For 10 gallium-doped crystals I look for a substitution energy of 0.634 eV, allowing 0.100 eV. The substitution energy is calculated in UPET with PET-OMAD-S, one candidate after another. The change in volume per atom of each candidate is known from earlier calculations and is listed below.

```
candidate,crystal structure,defect,change in volume (%)
ZrSiC2,P3m1,"Ga-doped, cell of 36 atoms",0.83
InP,zinc blende,"Ga-doped, cell of 32 atoms",-1.47
NiIr2RuSi8,Cmmm,"Ga-doped, cell of 24 atoms",1.45
Si5Ge3C2,R3m,"Ga-doped, cell of 30 atoms",-0.22
Ti2SiGe,P2/m,"Ga-doped, +1.5% biaxial strain in the (001) plane, cell of 24 atoms",-0.18
W2B,I4/mcm,"Ga-doped, cell of 24 atoms",2.97
Ti4Co7Ge6,Im-3m,"Ga-doped, cell of 34 atoms",0.03
Cu2HgGeS4,Pmn2_1,"Ga-doped, cell of 32 atoms",-0.01
PbO2,Pnma,"Ga-doped, cell of 24 atoms",-2.24
PtSb,NiAs type,"Ga-doped, cell of 32 atoms",0.85
```

In earlier results for gallium-doped crystals, crystals with a larger change in volume per atom mostly had a higher substitution energy. I rely on this when picking the next candidate.

1. For Ga-doped Ti2SiGe, the first candidate, the result is 0.008 eV.
2. The value falls short of the target. Next comes Ga-doped ZrSiC2, with a larger change in volume per atom of 0.83 %, and it gives 1.669 eV.
3. On a straight line through the last two results the target lies at a change in volume per atom of about 0.20 %, so I go to Ga-doped Ti4Co7Ge6, which comes nearest among the rest at 0.03 %. It yields 0.430 eV.

The search ends without a match. From the results so far and the rule that guided the search, the wanted crystal should have a change in volume per atom between 0.03 % and 0.83 %, but none of the untried candidates falls in that range. The closest result was that of Ga-doped Ti4Co7Ge6, at 0.430 eV.